Here we search for the biaxial strain in the (0001) plane at which the volume per atom of Sc2GaInO6 (R3) equals 11.314 Å³ to within 0.008 Å³, using LDA in CP2K. We can only run the calculation at 0, +0.5, +1 and +1.5 %.

At 0 %, the first run gives 11.146 Å³. So far the result is too low. We know that stretching a crystal usually gives it more volume, and that points the search toward +1 %. The run with +1 % gave 11.256 Å³. A straight line through the last two runs reaches the target at about +1.53 %. The nearest available setting is +1.5 %, which gives 11.312 Å³. That falls within the tolerance, which finishes the search after three runs.